### Which of the crystals that contain manganese has the wanted volume per atom

The question is which of 12 crystals that contain manganese reaches a volume per atom of 7.7 Å³ within 0.8 Å³. Each candidate gets its own PBE calculation in VASP.

Each candidate is listed with its mean atomic mass, known beforehand.

```
candidate	mean atomic mass (u)
MnAlInCo (Imma)	64
MnFeSe2 (P-3m1)	67
MnCoNiPt (P4mm)	92
Mn6Bi4C (P6_3/mmc)	107
SrMnSn2 (I4/mmm)	95
MnZnH4 (Cmmm)	21
Mn5CuSe6 (R-3)	68
Mn2Zn2N (Cmmm)	51
Mn5SiC2 (I4/mcm)	41
Pr4MnOs (I-4m2)	135
Mn2PdRh (P4/mmm)	80
LiMn2N2F2 (Cm)	26
```

In earlier results for crystals that contain manganese, the mean atomic mass and the volume per atom mostly rise together, with a higher mean atomic mass usually meaning a larger volume per atom. This guides my choice.

1. The first run, on LiMn2N2F2, gives 11.6 Å³.
2. Too high, so I move to a lower mean atomic mass and pick MnZnH4 (21 u). The result is 8.1 Å³.

This is the crystal I was looking for.